The question here is which of 9 crystals that contain indium has an effective hole mass of 0.13 mₑ, within 0.03 mₑ. The effective hole mass is calculated for one candidate at a time with LAK in VASP 6.6.1. All calculations start from structures relaxed earlier with PBEsol. The table below lists the band gap of each candidate, taken from earlier calculations.

```
candidate  structure  band gap (eV)
In7AsP6          R3m            1.3
ScInN2           R3m            2.0
YGa2InO6       P-3m1            2.8
AlIn2AsP2         Cm            2.0
GaIn2P3           Cm            1.8
GaIn7N8         P3m1            0.5
In5As3P2        Imm2            1.0
Y2AlInN4         R3m            1.6
Ga3InP4          R3m            1.9
```

Among crystals that contain indium, a larger band gap has mostly gone with a larger effective hole mass in earlier results, and the choice of candidates follows this. A first calculation for AlIn2AsP2 yields 0.32 mₑ. Next comes GaIn2P3, chosen for its smaller band gap of 1.8 eV because the last result was too high, and it yields 0.25 mₑ. The last two results, joined by a straight line, point to a band gap of about 1.5 eV. With 1.6 eV, Y2AlInN4 comes closest of the remaining candidates. Its result is 0.70 mₑ. The result for Y2AlInN4 moved away from the target, against the rule of thumb, so band gap is not all that counts. The search continues. Since the value is too high, a crystal with a smaller band gap is chosen next. This is In5As3P2, with 1.0 eV, and it gives 0.15 mₑ. The tolerance is satisfied, which identifies this crystal as the one the search was looking for.